Using r2SCAN in VASP 6.6.1, runs on K3Sb (Fm-3m) are made at several values of biaxial strain in the (001) plane until the mean nearest-neighbour distance comes to 3.6556 Å, within 0.0008 Å. It should be recorded that runs were possible at -3, -2, -1 and 0 % and at no other settings.

Starting at 0 %, the calculation yielded 3.6618 Å.

The present result is too high, and because stretching a crystal usually moves its atoms apart, the appropriate side of the range is clear. The next run, at -1 %, returned 3.6561 Å. The result agrees with the target of 3.6556 Å within the tolerance, so no further runs are needed. The search took two runs.